Searching among crystals of space group R3m for a crystal with a given elastic constant C33

I want to find, among 9 crystals of space group R3m, one with an elastic constant C33 of 377.78 GPa within 10.00 GPa. Each candidate is calculated separately with MACE-MPA-0 in MACE 0.3.16.

From earlier calculations, the candidates have the following volumes per atom.

| candidate | volume per atom (Å³) |
|---|---|
| TaNb3CN3 | 11.13 |
| ZrHfCO | 12.46 |
| CdPbSeS | 25.19 |
| LiAlTe2 | 30.15 |
| Al2Ga3SbP4 | 22.29 |
| Ge4SeS7 | 20.29 |
| AlInAs2 | 26.29 |
| LiGaTe2 | 30.49 |
| LiInTe2 | 33.40 |

Among crystals of space group R3m, a larger volume per atom has mostly gone with a lower elastic constant C33 in earlier results, and this guides my choice.

I start with Ge4SeS7, whose elastic constant C33 comes out as 120.41 GPa.

Since that falls short, I pick TaNb3CN3, with the smaller volume per atom of 11.13 Å³. Its result is 381.27 GPa.

That matches the target of 377.78 GPa within the tolerance, so I stop here.